At what biaxial strain in its plane does the mean nearest-neighbour distance of InBiBr6 (single layer) reach 2.7044 Å, to within 0.0005 Å? Calculations with LDA in SIESTA answer the question. The choice is limited, as the calculations can be carried out only at 0, +1.2, +2.4 and +4.8 %.

Starting at 0 %, we obtain 2.7003 Å. At this point the value is too low. It is well established that stretching a crystal usually moves its atoms apart, so +2.4 % is the sensible next step. It gives 2.7046 Å. Close enough to the target of 2.7044 Å, that result ends the search.